**Screening crystals that contain cadmium for a target shear modulus**

Among 10 crystals that contain cadmium, which one has a shear modulus equal to 22.1 GPa, to within 0.4 GPa? We answer this by calculating the shear modulus of candidates in turn, using Stillinger-Weber in LAMMPS 22 Jul 2025.

We begin with the mean nearest-neighbour distance of each candidate, known from previous calculations and set out below.

| candidate | mean nearest-neighbour distance (Å) |
|---|---|
| ZnCd4Te2Se2S (Cm) | 2.572 |
| CdHg2S3 (Cm) | 2.531 |
| Cd2HgTeSeS (C2) | 2.616 |
| CdHg3Te3Se (Pmm2) | 2.718 |
| ZnCdTe2 (P-4m2) | 2.694 |
| Zn3Cd3Te5Se (P3m1) | 2.654 |
| ZnCdHgS3 (Imm2) | 2.442 |
| CdHgS2 (Cm) | 2.530 |
| Zn3CdTe3S (Pm) | 2.537 |
| CdHg3TeS3 (P3m1) | 2.561 |

Earlier results for crystals that contain cadmium show that those with a larger mean nearest-neighbour distance mostly have a lower shear modulus. We use this to guide the choice.

The first candidate is CdHgS2, whose shear modulus comes out at 32.2 GPa. The result is above the target. The next candidate should have a larger mean nearest-neighbour distance, and ZnCdTe2, at 2.694 Å, gives 19.9 GPa. A linear estimate from the last two results points to a mean nearest-neighbour distance of roughly 2.665 Å. Among those not yet tried, Zn3Cd3Te5Se lies nearest with 2.654 Å, and we obtain 22.0 GPa. This is the crystal that meets the target of 22.1 GPa, and we stop after three runs.